This memo tracks a search over 12 crystals of three elements. Target band gap: 3.44 eV, within 0.10 eV. Runs use optB88-vdW in CP2K, one crystal at a time.

The table lists the known mean atomic mass of each candidate.

| candidate | mean atomic mass (u) |
|---|---|
| Zr3WTe8 (Imm2) | 123 |
| Zr3HfC4 (Cmmm) | 63 |
| Si3GeO8 (C2/m) | 24 |
| HfPtS4 (P2/m) | 84 |
| Hf4TeSe7 (Cm) | 116 |
| Ti3GeO8 (P3m1) | 29 |
| Sc2CN (P4/mmm) | 29 |
| Ta2NbW3 (Cmm2) | 168 |
| SrLiP (P6_3/mmc) | 42 |
| KBrF4 (I4/mcm) | 32 |
| RbAuI3 (C2/m) | 133 |
| InBN2 (P3m1) | 38 |

Earlier results on crystals of three elements are used here. In that group, the band gap is mostly smaller where the mean atomic mass is higher. Start: Zr3HfC4, with a band gap of 0.00 eV. Below target. Next candidate: Si3GeO8, whose mean atomic mass is lower at 24 u. Result: 3.48 eV. This crystal fits the target 3.44 eV. The search ends here, after two runs.